### Selecting one of the elemental crystals by its maximum zone-centre phonon frequency without LO shift

The maximum zone-centre phonon frequency without LO shift of 13 elemental crystals is not yet known. One with 200 cm⁻¹, within 7 cm⁻¹, is wanted. They are calculated one at a time with PET-OMat-S in UPET.

The candidates and their volumes per atom from earlier calculations are listed in the table.

```json
[
  {"candidate": "Pd", "structure": "hcp", "volume per atom (Å³)": 15.38},
  {"candidate": "Ru", "structure": "hcp", "volume per atom (Å³)": 13.77},
  {"candidate": "La", "structure": "hcp", "volume per atom (Å³)": 37.64},
  {"candidate": "Pt", "structure": "hcp", "volume per atom (Å³)": 15.73},
  {"candidate": "Re", "structure": "hcp", "volume per atom (Å³)": 15.04},
  {"candidate": "Rh", "structure": "hcp", "volume per atom (Å³)": 14.13},
  {"candidate": "Lu", "structure": "hcp", "volume per atom (Å³)": 29.51},
  {"candidate": "Ge", "structure": "hcp", "volume per atom (Å³)": 19.37},
  {"candidate": "Sn", "structure": "diamond", "volume per atom (Å³)": 36.83},
  {"candidate": "Ge", "structure": "C2/m", "volume per atom (Å³)": 24.99},
  {"candidate": "Os", "structure": "hcp", "volume per atom (Å³)": 14.36},
  {"candidate": "Si", "structure": "I4_1/amd", "volume per atom (Å³)": 15.31},
  {"candidate": "Au", "structure": "P6_3/mmc", "volume per atom (Å³)": 17.96}
]
```

Earlier results on elemental crystals give a trend. Where the volume per atom is larger, the maximum zone-centre phonon frequency without LO shift is mostly lower. The choice of candidate follows it.

The first candidate is Re. Its maximum zone-centre phonon frequency without LO shift comes out at 110 cm⁻¹. The value is too low. So the next pick is Ru, whose volume per atom is smaller, at 13.77 Å³. It gives 247 cm⁻¹. The result is above the target, so a crystal with a larger volume per atom comes next. This is Os, with 14.36 Å³. Its result is 206 cm⁻¹. This crystal meets the target of 200 cm⁻¹. The search stops here.